This section searches for the biaxial strain in the (001) plane that gives SnSiO4 (Cmmm) a volume per atom of 10.074 Å³, with a tolerance of 0.020 Å³. All runs use PBEsol, as implemented in VASP 6.6.1. The available settings are limited to 0, +1, +2 and +3 %.

The first run, at 0 %, gives 9.952 Å³. Given that stretching a crystal usually gives it more volume and that the present value is too low, the next run uses +1 %. Its result is 10.086 Å³. With this result inside the tolerance, the search is complete after two runs. An exact value of 10.074 Å³ corresponds, by interpolation between the runs, to about +0.91 %.